To find the pressure that brings the lattice parameter a of HfPtTe4 (P2/m) to 6.3447 Å, within a tolerance of 0.0200 Å, a sequence of rVV10 calculations was run with VASP. Because runs can be performed only at 0, 1, 2 and 4 GPa, the discussion that follows is confined to these settings.

A calculation at 4 GPa provides the starting value of 6.0498 Å.

The result so far was too low, and since pressure usually shortens the lattice parameters, the next run used 1 GPa, which gave 6.2266 Å.

On a linear estimate the target lies at about -1.0 GPa, and at 0 GPa, the nearest setting available, one obtains 6.3506 Å.

Since this meets the target of 6.3447 Å within the tolerance, the search ended here, having required three runs in all.